Which of 8 crystals that contain gallium has a lattice thermal conductivity at 300 K of 62.1 W/(m K), within 4.0 W/(m K)? The lattice thermal conductivity at 300 K is calculated with PET-OMat-S in UPET, one candidate at a time. The mean atomic mass of each candidate, known beforehand, is listed below.

```
candidate    structure  mean atomic mass (u)
Al3Ga2InSb6       P3m1                    89
ScGaN2            R-3m                    36
GaAl3N4           P3m1                    26
AlGaBi2            R3m                   129
GaIn2Cu3O6        C2/m                    49
GaBPN             P3m1                    31
AlGa2InAs4       I-42m                    73
GaB3As4          P-43m                    50
```

The mean atomic mass serves as a guide here, since earlier results for crystals that contain gallium show that a higher mean atomic mass mostly comes with a lower lattice thermal conductivity at 300 K.

Starting with Al3Ga2InSb6, the lattice thermal conductivity at 300 K comes out at 11.9 W/(m K).

The result is below the target. We move to a lower mean atomic mass and take GaB3As4 (50 u), which gives 60.5 W/(m K).

This crystal matches the target value 62.1 W/(m K), so the search stops after two runs.